For MgS (rock salt), the shear strain ε_xy is varied until the minimum direct gap comes within 0.01 eV of 3.71 eV. All runs use LDA in the unnamed code. No setting other than 0, +0.29, +0.57, +0.86, +1.14, +1.43, +1.71 and +2 % is open for a run.

First run: 3.83 eV at 0 %. The search began at the end of the range. That first value was too high. So the remaining settings all lie on one side. Next comes +0.57 %, which gives 3.77 eV. A linear estimate from the last two runs puts the target near +1.14 %. The run is made at +1.14 %, the closest available setting. The result is 3.71 eV. This lies close enough to the target of 3.71 eV. The search stops after three runs.

Each run from the text above appears in the following table. Rows follow the order of the runs.

```
strain (%)  minimum direct gap (eV)
0                              3.83
0.57                           3.77
1.14                           3.71
```